Exercise: at which pressure does the mean nearest-neighbour distance of SiGe (zinc blende) reach 2.3903 Å, within 0.0030 Å? Calculations with WC in SIESTA answer this. Runs are possible only at 0, 1.5, 3, 4.5 and 6 GPa.

At 0 GPa, the first run gives 2.4181 Å.

The value is too high. We know that pressure usually brings the atoms closer together, so 3 GPa is the setting to try, and it yields 2.3895 Å.

This lies within the tolerance, so the search ends after two runs.

By interpolating between runs, the value 2.3903 Å itself falls at about 2.92 GPa.